Among 9 crystals of space group P2/m that contain gold, we are looking for a mean nearest-neighbour distance of 2.6036 Å, within 0.0090 Å, calculating one candidate after another with PBEsol in GPAW. Here is the mean atomic mass of each candidate, which we already know:

| candidate | mean atomic mass (u) |
|---|---|
| AgAuPt2 | 173.8 |
| InAu3Sb | 165.5 |
| In2NiAu | 121.3 |
| AuBiSe4 | 120.3 |
| Au3SnSb | 166.3 |
| CoNi2AuSn4 | 106.0 |
| AuBiS4 | 89.0 |
| Ni3AuSn4 | 106.0 |
| Cu3AuSb4 | 109.3 |

Earlier results for crystals of space group P2/m that contain gold show that those with a higher mean atomic mass mostly have a larger mean nearest-neighbour distance. We use this to guide the choice.

The first candidate is CoNi2AuSn4, and it gives 2.5431 Å. The result is below the target, so the next pick has a higher mean atomic mass. That is AuBiSe4, with 120.3 u, and it gives 2.5553 Å. Since we fell short, the next candidate is In2NiAu, whose mean atomic mass is higher at 121.3 u. It comes out at 2.6572 Å. After three runs, we have not found the crystal we were looking for. The results and the search rule point to a mean atomic mass between 120.3 u and 121.3 u, aiming at 2.6036 Å, yet no candidate left to try has a value there. Of everything computed, AuBiSe4 came closest with 2.5553 Å.